**On the pressure required for a chosen lattice parameter a in PI3 (R-3)**

Using VASP at the r2SCAN+D3(BJ) level, we search for the pressure at which PI3 (R-3) attains a lattice parameter a of 6.82 Å, to within 0.03 Å. Runs are available exclusively at 0, 2, 4 and 8 GPa, and no intermediate settings were examined.

An initial run at 0 GPa yields 7.11 Å. The present value is too high. Because pressure usually shortens the lattice parameters, the appropriate next setting is 2 GPa, and this yields 6.84 Å. The target is reproduced within the tolerance, and the search terminates at this point.